**Finding a crystal with a given work function among films that contain bismuth**

We have 15 films that contain bismuth. We want one with a work function of 4.15 eV, give or take 0.08 eV. Each candidate is calculated separately with PBE in Quantum ESPRESSO 7.5.

From earlier calculations, we already know the mean nearest-neighbour distance of each candidate. Here they are.

| candidate | crystal structure | film | mean nearest-neighbour distance (Å) |
|---|---|---|---|
| Ga2InBi3(100) | I-4m2 | 9.3 Å | 2.814 |
| VBiN2F2(010) | Cmmm | 15.1 Å | 2.002 |
| Au3Bi(100) | Pmmn | 9.3 Å | 2.842 |
| NiBi(10-10) | NiAs type | 14.5 Å | 2.650 |
| Ba2InBi(110) | Amm2 | 5.4 Å | 3.382 |
| NaYBi(100) | I4/mmm | 6.7 Å | 3.203 |
| Fe2CuAuBi2(001) | – | 8 Å, Bi at the surface | 2.697 |
| GaNi2Bi(100) | Pmn2_1 | 4.0 Å | 2.466 |
| BaLaBi(010) | Imm2 | 10.4 Å | 3.453 |
| CaZrBi2(11-20) | R-3m | 6.5 Å | 3.027 |
| In2Ni3Bi2(001) | C2/m | 15.6 Å | 2.640 |
| K5Ca2Bi3(100) | I4/mmm | 8.5 Å | 3.446 |
| SnBi(100) | I-4m2 | 18.6 Å | 3.155 |
| Bi2SeO2(100) | I4/mmm | 5.9 Å | 2.417 |
| YPb2BiP2S2(110) | – | 12 Å, Bi at the surface | 2.788 |

Earlier results for films that contain bismuth show a trend. Those with a larger mean nearest-neighbour distance mostly have a smaller work function. We use this to guide the choice. Take VBiN2F2(010) first. It gives 4.91 eV. That is too high. So we want a crystal whose mean nearest-neighbour distance is larger. We take Bi2SeO2(100), with a mean nearest-neighbour distance of 2.417 Å. It gives 4.25 eV. A linear estimate from the last two points says the mean nearest-neighbour distance should be about 2.480 Å. The closest remaining candidate is GaNi2Bi(100), with 2.466 Å. Its result is 4.34 eV. The result for GaNi2Bi(100) moved away from the target. That goes against the rule of thumb. So the mean nearest-neighbour distance is not all that matters. With the value too high, In2Ni3Bi2(001) comes next for its larger mean nearest-neighbour distance of 2.640 Å, and it gives 4.16 eV. This is close enough to 4.15 eV. So this crystal is the one we wanted.